Finding the biaxial strain in the (0001) plane that gives Cd4TeSe2S (P3m1) the wanted band gap

The question is at which biaxial strain in the (0001) plane the band gap of Cd4TeSe2S (P3m1) reaches 0.54 eV, within 0.01 eV. I answered it with r2SCAN calculations in GPAW. Only -1, -0.5, 0, +0.5 and +1 % are available as settings for the runs, so intermediate values can't be checked directly.

At 0 %, the first calculation comes out at 0.51 eV. That falls short of the target. To find the direction, the second run is at -0.5 %, giving 0.48 eV.

From the last two runs, a linear estimate gives about +0.50 %. The next run is at +0.5 %, the closest setting available, and it gives 0.54 eV. Good enough, as it's inside the tolerance, and the search ends there.